The question here is at which share of S replaced by Te the mean nearest-neighbour distance of In2SeS (R3m) reaches 2.6619 Å, within 0.0080 Å. We answer it with PBE+D3(BJ) calculations in the unnamed plane-wave code. Keep in mind that runs are possible only at 0, 33.3, 66.7 and 100 %, and at no other setting.

A first run at 33.3 % gives 2.6270 Å.

Too low so far, and one run doesn't tell us the direction. We try 66.7 % next and get 2.6568 Å.

This result is close enough to the target of 2.6619 Å, which ends the search.